Sought: the strain along [010] under uniaxial stress at which the band gap of Zr3HfO8 (C2/m) reaches 3.70 eV, within 0.01 eV. This is answered by calculations with BLYP in Quantum ESPRESSO 7.5. The geometries used here come from an earlier relaxation with PBEsol. Only the settings -4.5, -3, -1.5 and 0 % can be used for runs.

The first run is made at 0 %. Result: 3.73 eV. An extreme setting was used first and produced a result above the target. Only one side of the range is left to search. -3 % gave 3.64 eV. The last two runs, joined by a straight line, point to about -1.0 %. At -1.5 %, the nearest available, 3.70 eV is obtained. This result lies within the tolerance, so no further runs are needed. Total: three runs.